The search looks among 13 sheets that contain chlorine for one with an ionisation energy of 6.962 eV, within 0.100 eV. Candidates are calculated one by one with r2SCAN+rVV10 in VASP 6.6.1. Geometries were taken from a prior relaxation with PBE+D3(BJ).

Below is the band gap of each candidate, taken from earlier calculations.

| candidate | form | band gap (eV) |
|---|---|---|
| VClO | single layer | 0.2 |
| Mg2BrCl3 | 2 layers | 6.3 |
| ZnCl2 | 4 layers | 5.0 |
| LiBiCl4 | single layer | 3.3 |
| ZrHfN2Cl2 | single layer | 2.4 |
| VCl3 | single layer | 0.6 |
| LiGaCl4 | 2 layers | 3.7 |
| ScCl3 | 4 layers | 4.2 |
| CuCl | 4 layers | 2.5 |
| InClO | single layer | 3.2 |
| CdCl2 | turned 180°, Cl over Cl | 4.4 |
| HfNCl | single layer | 2.6 |
| AlCl3 | 5 layers | 5.8 |

For sheets that contain chlorine, earlier results link the band gap to the ionisation energy: where the band gap is larger, the ionisation energy is mostly higher. The choice of candidates follows this. A first calculation for InClO yields 8.015 eV. Too high, so the search moves to a smaller band gap. VCl3, with 0.6 eV, gives 6.561 eV. Too low, so the search moves to a larger band gap. ZrHfN2Cl2, with 2.4 eV, gives 6.931 eV. This is the crystal sought. The search took three runs.